Using r2SCAN in VASP 6.6.1, we search for the biaxial strain in the (001) plane at which the density of Al4N3F3 (C2) equals 3.522 g/cm³ within 0.010 g/cm³. You can only run the calculation at the following settings: -2, -1, 0, +1 and +2 %.

The first run, at 0 %, gives 3.568 g/cm³.

At this point the result is too high, and stretching a crystal usually lowers its density. The search therefore continues with +2 %, which yields 3.465 g/cm³.

The linear estimate from the last two runs is about +0.9 %. Of the available settings, +1 % is nearest. It gives 3.517 g/cm³.

We are within the tolerance now, so the search stops here after three runs.